Among 11 crystals that contain scandium, I want one whose longitudinal speed of sound is 5.14 km/s, within 0.20 km/s. I run PET-OMAD-S in UPET, one candidate after another.

The mean nearest-neighbour distance of every candidate is already known from earlier calculations. I list them here.

| candidate | mean nearest-neighbour distance (Å) |
|---|---|
| Sc2AlBN4 (P4/mmm) | 1.9425 |
| ScPt2 (cubic Laves) | 2.7747 |
| YScSi2O7 (C2) | 1.7304 |
| ScHf2N3 (Immm) | 2.2354 |
| Y6ScGaN8 (R-3m) | 2.3524 |
| YSc2Ga3N6 (C2/m) | 2.1003 |
| Sc3Ga2InN6 (Cm) | 2.1635 |
| Sc4AlN5 (Immm) | 2.1656 |
| Sc5GaP6 (P4/mmm) | 2.6063 |
| Sc3InB (Pm-3m) | 2.5099 |
| ScAlIr2 (P4/mmm) | 2.6736 |

Earlier results for crystals that contain scandium show that those with a larger mean nearest-neighbour distance mostly have a lower longitudinal speed of sound. I use this to choose candidates.

The first calculation, for ScPt2, gives 4.65 km/s.

Below target. The next choice is ScAlIr2, with a smaller mean nearest-neighbour distance of 2.6736 Å, giving 5.10 km/s.

That matches 5.14 km/s, so the search ends here.